Finding the strain along [010] under uniaxial stress that gives TiSi (Cmmm) its target transverse strain

This memo tracks a search: for TiSi (Cmmm), what strain along [010] under uniaxial stress brings the transverse strain to −0.379 % within 0.100 %? Each run uses PBEsol in VASP 6.6.1. The settings available for runs are -3, -1.5, +1.5 and +3 %, and only those.

First up is −1.5 %, giving 0.515 %. So far the result is too high. We know that a crystal that is stretched in one direction usually shrinks across it, so that points to +1.5 % as the next setting. It gives −0.444 %. Good enough: it is inside the tolerance band around −0.379 %, so no further runs are needed. For the record, an interpolation between runs puts exactly −0.379 % at about +1.30 %.